Question: which of 10 crystals of two elements has a minimum direct gap of 1.17 eV, within 0.20 eV? The minimum direct gap is calculated for one candidate at a time with LDA (VWN) in FLEUR. Relaxation of the crystal structures had been carried out with r2SCAN+D3(BJ) beforehand. For guidance, the table gives the already known mean atomic mass of every candidate.

\begin{tabular}{lr}
\hline
candidate & mean atomic mass (u) \\
\hline
BeCl2 (Ibam) & 26.64 \\
TeI2 (rutile) & 127.13 \\
MgCl2 (Pmma) & 31.74 \\
SnS2 (P6\_3mc) & 60.94 \\
ZnSe (wurtzite) & 72.18 \\
InSe (R3m) & 96.90 \\
YCl3 (C2/m) & 48.81 \\
InTe (P6\_3/mmc) & 121.21 \\
SO2 (Aea2) & 21.35 \\
SiO2 (CdI2 type) & 20.03 \\
\hline
\end{tabular}

Guided by earlier results for crystals of two elements, where a higher mean atomic mass mostly came with a smaller minimum direct gap, the search picks candidates accordingly.

Run 1: InSe, with 0.18 eV.

Since the result falls short, ZnSe is chosen for its lower mean atomic mass of 72.18 u. Result: 1.14 eV.

The crystal meets the requirement, so no further candidates are checked. Total: two runs.